Computational screening of sulfur-doped crystals by maximum gap near the Fermi level

We seek, among 9 sulfur-doped crystals, a crystal whose maximum gap near the Fermi level equals 0.454 eV to within 0.009 eV. Each candidate is computed in turn with rVV10 in the unnamed code. Previously calculated values of the distance to the site's neighbours for all candidates are collected in the table that follows.

```
candidate,crystal structure,defect,mean distance to neighbours (Å)
WMo3Te4Se4,P3m1,"S-doped, cell of 36 atoms",2.440
MoCl3,C2/m,"S-doped, cell of 32 atoms",2.274
HfSe2,CdI2 type,"S-doped, cell of 27 atoms",2.570
Bi3SbTe5Se,R3m,"S-doped, cell of 40 atoms",2.837
SbAs3Te6,P2_1/m,"S-doped, cell of 40 atoms",2.700
Bi2Te3,R-3m,"S-doped, cell of 35 atoms",2.816
MgCl2,CdI2 type,"S-doped, +1% biaxial strain in the (0001) plane, cell of 54 atoms",2.513
GeBi4Te7,P-3m1,"S-doped, cell of 36 atoms",2.819
BiI,C2/m,"S-doped, cell of 24 atoms",2.655
```

The choice of candidates relies on a trend from earlier results for sulfur-doped crystals: a larger distance to the site's neighbours mostly goes with a smaller maximum gap near the Fermi level.

First in line is S-doped Bi3SbTe5Se, with a maximum gap near the Fermi level of 0.229 eV. Next is S-doped Bi2Te3, whose distance to the site's neighbours of 2.816 Å is smaller. Its result is 0.299 eV. Since the value is too low, S-doped SbAs3Te6 is tried next, having a smaller distance to the site's neighbours of 2.700 Å. It yields 0.237 eV. With S-doped SbAs3Te6, the rule of thumb based on distance to the site's neighbours fails, and the result moves away from the target. The search continues. A smaller distance to the site's neighbours is needed, and S-doped HfSe2 (2.570 Å) is calculated next, returning 0.453 eV. Matching the target of 0.454 eV, this crystal is the one sought, found after four runs.